The target is a band gap of 1.539 eV for TaCu3S4 (P-43m), with a tolerance of 0.010 eV. We vary the share of S replaced by Se and compute each setting with PBEsol in Quantum ESPRESSO. Runs are possible only at 0, 25, 50, 75 and 100 %, and the search therefore stays within this set.

We begin with a run at 75 %. It gives 1.573 eV. Too high. A single run gives no direction, so we add a run at 50 %, which yields 1.642 eV.

Wrong direction. The next run goes to 100 %, on the opposite side, and returns 1.545 eV. The result meets the target of 1.539 eV within the tolerance, so the search stops here.